Search over pressure for a chosen c-axis Drude plasma energy of Sn (I4_1/amd)

This search looks for the pressure that brings the c-axis Drude plasma energy of Sn (I4_1/amd) to 8.95 eV, to within 0.04 eV, using PBEsol calculations in the unnamed plane-wave code. The set of permitted settings is limited to 0, 2, 4, 6 and 8 GPa.

The initial run is made at 0 GPa and gives 8.56 eV. Only settings on one side of the first run remain, since that run sat at the end of the range and fell below the target. Running 4 GPa gives 8.96 eV. With this result inside the tolerance, the workflow finishes after two runs.